Using PBE in ABINIT, we calculate the elastic constant C44 of 9 crystals that contain selenium one at a time until we find one that reaches 10.9 GPa within 0.7 GPa. The following table summarises the volume per atom for all candidates, as obtained in earlier calculations.

| candidate | structure | volume per atom (Å³) |
|---|---|---|
| HgSe | zinc blende | 30.720 |
| CdSe | zinc blende | 29.776 |
| GeSe | rock salt | 22.690 |
| ScSnSe2I | I-4m2 | 34.172 |
| HgSe | wurtzite | 30.777 |
| CdSe | rock salt | 23.614 |
| MgSe | zinc blende | 26.964 |
| CdSe | wurtzite | 29.785 |
| ZnSe | zinc blende | 23.549 |

For crystals that contain selenium, earlier results suggest that the volume per atom and the elastic constant C44 tend to move in opposite directions: a larger volume per atom mostly comes with a lower elastic constant C44. This helps us choose among the candidates. Our first choice is CdSe (zinc blende), for which we obtain 21.8 GPa. As the last result is too high, we pick ScSnSe2I, whose volume per atom of 34.172 Å³ is larger, and find 7.8 GPa. Since the value is too low, the search turns to a smaller volume per atom, choosing HgSe (wurtzite) (30.777 Å³). It gives 11.4 GPa. That falls within the tolerance, so the search ends here with this crystal after three runs.